To settle which biaxial strain in the (0001) plane yields a volume per atom of 17.840 Å³ for Al3AsPN (P3m1), within 0.040 Å³, a series of PBEsol calculations was run in VASP. Runs are available at -1, 0, +1 and +2 % and at no other settings.

To begin with, a run at 0 % gives 17.565 Å³. It is known that stretching a crystal usually gives it more volume. Since the value found so far is too low, the search shifts accordingly to +2 %, where the result is 18.093 Å³. Fitting a straight line to the last two points puts the target near +1.0 %. At +1 %, the nearest setting available, the result is 17.828 Å³. This is within the tolerance of the target value, so no further runs are needed.